Choosing the biaxial strain in the (0001) plane at which Ti6Si2B (P-62m) attains a required mean nearest-neighbour distance

For Ti6Si2B (P-62m), which biaxial strain in the (0001) plane gives a mean nearest-neighbour distance of 2.518 Å, within 0.001 Å? We answer this with calculations in SIESTA, using PBE. A run may be requested at -0.8, 0, +0.8 and +1.6 %, but not at any other setting.

The search starts at +0.8 %. The result there is 2.512 Å.

As things stand the result is too low. We know that stretching a crystal usually moves its atoms apart, and this points towards +1.6 %. That setting gives 2.517 Å.

The value lies inside the tolerance, so the search finishes with two runs.